Which of the 10 crystals that contain antimony has a minimum direct gap of 1.28 eV, within 0.10 eV? We calculate the minimum direct gap of one candidate after another with revTPSS in VASP. All structures had been relaxed with r2SCAN before the properties were calculated with a different method. Each candidate's mean atomic mass is known already. These values are listed below.

```
candidate   structure  mean atomic mass (u)
Na3SbO4         I-43m                  31.8
AlGa3Sb4         Amm2                  90.4
AlGa2SbAs2       Imm2                  73.0
CsSb           P2_1/c                 127.3
Nb2VSbO10          Pm                  37.0
Al3Ga2Sb4P        R3m                  73.8
FeSbO2F2         C2/c                  41.3
TaBi2SbO8        P2/c                  70.7
Ge2Sb2Te5          Cm                 114.1
Al4GaSb5         Imm2                  78.6
```

Within crystals that contain antimony, those with a higher mean atomic mass have in earlier results mostly shown a smaller minimum direct gap, so the mean atomic mass serves as a guide when choosing among the candidates. Beginning with Na3SbO4, we find a minimum direct gap of 2.62 eV. The result is too high, so we pick Al4GaSb5, which has a higher mean atomic mass of 78.6 u. Its calculation gives 1.25 eV. We have therefore found the crystal in question and can stop here.